Biaxial strain in the (0001) plane needed for a given mean nearest-neighbour distance in Ga2S3 (R-3c)

At which biaxial strain in the (0001) plane does Ga2S3 (R-3c) reach a mean nearest-neighbour distance of 2.444 Å, within 0.003 Å? Runs with PBE in GPAW 26.7.0 answer this. The available settings are 0, +1.2, +2.4 and +3.6 %, and no others can be run.

At +2.4 % the result is 2.464 Å. As stretching a crystal usually moves its atoms apart, a value that is too high calls for a step toward 0 %. That run gives 2.428 Å.

A straight line through the last two runs reaches the target near +1.1 %. Nearest available setting +1.2 % gives 2.445 Å. This is within tolerance of the target, so the search ends.